### Search among crystals of space group C2 that contain sulfur by effective hole mass

Calculations with PBE in VASP are made, candidate by candidate, to find which of 12 crystals of space group C2 that contain sulfur reaches an effective hole mass of 0.822 mₑ within 0.080 mₑ.

Earlier calculations give the band gap of every candidate, as listed in the following table.

```
candidate	band gap (eV)
Na6TeSCl2	2.1
AlGaIn2Te2S2	0.5
Sc4Se2SO3	0.8
NaGaP2S7	2.0
ZnHg2S3	1.6
SiGe3S8	1.6
Al2Cu2Se3S	1.0
Si2TeS3	2.2
GaInTeS	0.7
GaAgSeS	0.5
Sc4SeS2O3	1.1
Mg2C2S3O3	2.5
```

Among crystals of space group C2 that contain sulfur, a larger band gap has mostly gone with a larger effective hole mass in earlier results. The choice of candidate is guided by this. A value of 0.630 mₑ is calculated for the first candidate, Sc4Se2SO3. With the result too low, Al2Cu2Se3S is calculated next, as its band gap of 1.0 eV is larger. The value obtained is 0.432 mₑ. The result for Al2Cu2Se3S moved away from the target, against the rule of thumb, so the band gap is not all that counts. The search is continued. As the last value lies below the target, Sc4SeS2O3, with a larger band gap of 1.1 eV, follows. It yields 0.691 mₑ. A larger band gap is sought because the last value is too low. The candidate ZnHg2S3 (1.6 eV) is taken and gives 0.838 mₑ. The target of 0.822 mₑ is met, so this is the crystal that was looked for.